This entry looks for a mean nearest-neighbour distance of 2.64 Å, to within 0.01 Å, among 11 crystals of space group P4/nmm, calculating one candidate at a time with SevenNet-0 in SevenNet. For guidance, the table gives the known mean atomic mass of every candidate.

| candidate | mean atomic mass (u) |
|---|---|
| Ta2CN | 97.0 |
| Hf2Cu3 | 109.5 |
| BaZnNF | 58.9 |
| InAuSb | 144.5 |
| Mn2Al2SiGe | 44.1 |
| BaZnSbF | 85.9 |
| YFeSi | 57.6 |
| BaZnPF | 63.2 |
| YClO | 46.8 |
| BaZnAsF | 74.2 |
| La2BiN | 125.2 |

Within crystals of space group P4/nmm, earlier results mostly pair a higher mean atomic mass with a larger mean nearest-neighbour distance. The selection follows this.

A first calculation on Ta2CN returns 2.12 Å. Too low. Next is InAuSb, which has a higher mean atomic mass (144.5 u), giving 2.93 Å. The linear estimate from the last two results is a mean atomic mass of about 127.5 u. Of the crystals left, La2BiN, at 125.2 u, is nearest, and it gives 2.64 Å. Close enough to 2.64 Å. This crystal is the one, found after three runs.